### Al4SbAsP2 (Pmm2): the strain along [100] under uniaxial stress needed for a target band gap

At which strain along [100] under uniaxial stress does the band gap of Al4SbAsP2 (Pmm2) reach 0.57 eV, within 0.01 eV? WC calculations in PySCF answer this. Structures come from a prior relaxation with PBE. No setting other than 0, +0.5, +1 and +1.5 % can be run.

A first calculation at 0 % returns 0.46 eV.

Starting from an end of the range gave a value that was too low. All remaining settings lie on one side, and +1 % is next. The result is 0.57 eV.

The value falls within the tolerance, and no further runs are needed.